Finding the shear strain between [001] and [110] that gives ZnTe (zinc blende) a target minimum direct gap

You vary the shear strain between [001] and [110] for ZnTe (zinc blende) until its minimum direct gap comes to 0.92 eV within 0.01 eV. The calculations run in FLEUR MaX-R8.1 with LDA (VWN). All calculations use geometries relaxed beforehand with r2SCAN. Only the settings 0, +2.25, +4.5 and +6.75 % are available for runs.

The search begins at 0 %, which gives 0.99 eV. The first value is too high, and the setting behind it already lies at the edge of the range. The remaining candidates all lie on one side, and +2.25 % comes next. It yields 0.92 eV. At +2.25 % the result, 0.92 eV, lies within the tolerance. This takes two runs in total.